Here we have 12 barium interstitials, and we want the one whose defect formation energy is 11.032 eV, give or take 0.300 eV. The defect formation energy of each candidate gets calculated with MACE-MPA-0 in MACE, one after the other. Earlier calculations have the maximum shift of a host atom for all the candidates, listed below.

```
candidate	crystal structure	defect	max. shift of a host atom (Å)
Ba2IrO4	I4/mmm	Ba interstitial, cell of 36 atoms	0.677
Ba2HfTiO6	Amm2	Ba interstitial, cell of 31 atoms	0.735
Ba2ZrSnO6	P4/mmm	Ba interstitial, cell of 31 atoms	0.730
Ba3P4	Fdd2	Ba interstitial, cell of 29 atoms	2.116
BaSrNb2O6	Fm-3m	Ba interstitial, cell of 31 atoms	1.568
Ba2ZrTiO6	Fm-3m	Ba interstitial, cell of 31 atoms	0.548
KBa4Sb3O	I4/mcm	Ba interstitial, cell of 37 atoms	1.552
Ba2Sr7	P-3m1	Ba interstitial, cell of 37 atoms	1.655
BaTiO3	P4mm	Ba interstitial, cell of 31 atoms	1.189
BaZr2PbO6	I4mm	Ba interstitial, cell of 31 atoms	1.337
Ba2TiNbO6	P4/mmm	Ba interstitial, cell of 31 atoms	0.489
BaLi2Si	Pmmn	Ba interstitial, cell of 33 atoms	1.616
```

We can lean on earlier results here. For barium interstitials, a larger maximum shift of a host atom mostly comes with a lower defect formation energy.

1. First up is the Ba interstitial in Ba2ZrTiO6, at 9.674 eV.
2. This undershoots. The search turns to the Ba interstitial in Ba2TiNbO6, whose maximum shift of a host atom is smaller at 0.489 Å. The result is 11.069 eV.

So the search is over, since this crystal is the one being looked for.